The task in this exercise is to find the pressure that brings the band gap of ZnSiN2 (P3m1) to 0.66 eV, to within 0.02 eV, using PBE as implemented in VASP. Calculations are available only at the following settings: 0, 3, 6 and 9 GPa.

To start, we try 0 GPa, which gives 0.61 eV.

Since the opening run sat at an end of the available settings and fell short of the target, the search can move in one direction only. The next candidate is 3 GPa, which yields 0.69 eV.

The settings 0 GPa and 3 GPa are neighbours, and the target of 0.66 eV lies between their results, yet neither result is close enough. The nearer one is 3 GPa, with 0.69 eV. A straight line between the two results reaches the target at about 1.9 GPa.